We search 10 crystals of space group I4/mmm for a density of 8.04 g/cm³, allowing 0.30 g/cm³. The density of each candidate is computed separately with PET-OMAD-S in UPET. The following table gives the known mean atomic mass for all candidates.

```json
[
  {"candidate": "W2Ge", "mean atomic mass (u)": 147},
  {"candidate": "La2Bi", "mean atomic mass (u)": 162},
  {"candidate": "NbAl3", "mean atomic mass (u)": 43},
  {"candidate": "TaNb2P3", "mean atomic mass (u)": 77},
  {"candidate": "RbCuO", "mean atomic mass (u)": 55},
  {"candidate": "Sc2BC2", "mean atomic mass (u)": 25},
  {"candidate": "WSi2", "mean atomic mass (u)": 80},
  {"candidate": "ZrH2", "mean atomic mass (u)": 31},
  {"candidate": "Co2NiSi6", "mean atomic mass (u)": 38},
  {"candidate": "Li3In", "mean atomic mass (u)": 34}
]
```

For crystals of space group I4/mmm, earlier results link a higher mean atomic mass to a higher density in most cases. Candidates are picked with this in mind.

The calculation for NbAl3, the first candidate, yields a density of 4.61 g/cm³.

Too low. The next choice is WSi2, whose mean atomic mass of 80 u is higher, and its result is 9.93 g/cm³.

A straight line through the last two results puts the target at a mean atomic mass of about 67 u. Of the remaining candidates, TaNb2P3 comes nearest (77 u), and it gives 7.94 g/cm³.

That meets the target of 8.04 g/cm³ within the tolerance. The search ends here, after three runs.